## Tuning the volume per atom of Ga3As2P (P3m1) by biaxial strain in the (0001) plane

The aim was to find the biaxial strain in the (0001) plane at which Ga3As2P (P3m1) attained a volume per atom of 23.267 Å³ within 0.030 Å³. Calculations were performed with PBE in the unnamed plane-wave code. Only the settings 0, +0.5, +1 and +1.5 % were available for the calculations.

The search began at 0 %, which gave 22.717 Å³. The result was too low, so the next setting was taken on the side indicated by the relation that stretching a crystal usually gives it more volume. +1 % was then calculated, giving 23.079 Å³. Drawing a straight line through the last two points gave an estimate of about +1.52 %. The nearest available setting was +1.5 %, which gave 23.262 Å³. With this value within the tolerance, the search ended.